Matching a target mean nearest-neighbour distance within crystals that contain oxygen

Which of 11 crystals that contain oxygen has a mean nearest-neighbour distance of 2.04 Å, within 0.02 Å? We calculate the mean nearest-neighbour distance one candidate at a time with PBEsol in VASP 6.6.1. For every candidate, the mean atomic mass is known in advance. The table lists it.

\begin{tabular}{lrr}
\hline
candidate & structure & mean atomic mass (u) \\
\hline
Li2AuAsO4 & P-42m & 43.72 \\
LiNb2HO6 & R3 & 28.98 \\
GeO2 & P2\_1/c & 34.88 \\
Ba2YBiO6 & P4/mmm & 66.85 \\
Sr2GaSbO6 & Fm-3m & 46.27 \\
SrCaZrVO6 & F-43m & 36.59 \\
Cd2As2O7 & C2/m & 44.24 \\
ZrNb2Pb3O9 & Cm & 69.51 \\
TaSbO4 & Pc & 61.12 \\
La2Ti3MnO10 & I-4m2 & 39.77 \\
BaSc2HfO6 & R32 & 50.17 \\
\hline
\end{tabular}

Among crystals that contain oxygen, a higher mean atomic mass mostly goes with a larger mean nearest-neighbour distance, according to earlier results. The search uses this to pick candidates. The search begins with LiNb2HO6. Its mean nearest-neighbour distance is 1.74 Å. We are below the target and move to a higher mean atomic mass: BaSc2HfO6, at 50.17 u, yields 2.05 Å. With this result the crystal matches 2.04 Å, and the search stops after two runs.